### Search over biaxial strain in the (001) plane for a target volume per atom in Ga2SbAs (P-4m2)

Goal: a volume per atom of 26.344 Å³ (within 0.060 Å³) for Ga2SbAs (P-4m2), reached by changing the biaxial strain in the (001) plane. Calculations were done with PBEsol in GPAW. Calculations could be set up at -2.4, -1.2, 0, +1.2 and +2.4 % and at no other settings.

The search began at 0 %. The result was 25.747 Å³. Because stretching a crystal usually gives it more volume and the last result was too low, the next setting followed directly: +2.4 %. Its run gave 26.363 Å³. This was within the tolerance, so the search ended after two runs. An interpolation between the runs gave about +2.33 % as the setting for exactly 26.344 Å³.